Which of the crystals that contain copper has the wanted bulk modulus

Among 10 crystals that contain copper, we look for one that reaches a bulk modulus of 61 GPa, within 4 GPa, calculating each candidate with PET-OMat-S in UPET 0.3.1. We know the formation energy of each candidate from earlier calculations, and the table shows these values.

| candidate | formation energy (eV/atom) |
|---|---|
| Li4CuAgAs2 (R3m) | -0.47 |
| VCu3 (P4/mmm) | 0.06 |
| Cu3Ru (Cu3Au type) | 0.29 |
| In3NiCu (P3m1) | -0.07 |
| InCu6Sn (Fm-3m) | 0.04 |
| FeCu (R-3m) | 0.16 |
| Cu3AgP4Se4 (Pm) | -0.11 |
| Al5Cu4Au (Cm) | -0.23 |
| MnCuAgSiTe4 (I-4) | -0.09 |
| Nb2CoCu (Pm) | 0.02 |

To choose among the candidates, the search uses what earlier results show for crystals that contain copper, namely that a higher formation energy mostly comes with a higher bulk modulus.

Starting with Nb2CoCu, we find a bulk modulus of 181 GPa.

The result lies above the target. We therefore turn to Li4CuAgAs2, whose formation energy of -0.47 eV/atom is lower, and obtain 59 GPa.

This value meets the target of 61 GPa, so the search has found its crystal.